The aim here is to find the biaxial strain in the plane normal to [001] at which the width of the top valence band of WSe2 (2H-MoS2 type) reaches 1.61 eV, within 0.02 eV. This is done with calculations using r2SCAN+rVV10 in the unnamed plane-wave code. No settings other than -4.25, -1.83, -1.55, -0.64, 0 and +2.46 % can be used in the calculations.

The search starts at 0 %, where the result is 1.58 eV. So far the value is too low, and one run cannot tell which way to go. The second run, at −1.55 %, gives 1.44 eV. This moved away from the target, so the next run goes in the other direction, to +2.46 %. This gives 1.62 eV. This meets the target of 1.61 eV within the tolerance, and the search ends.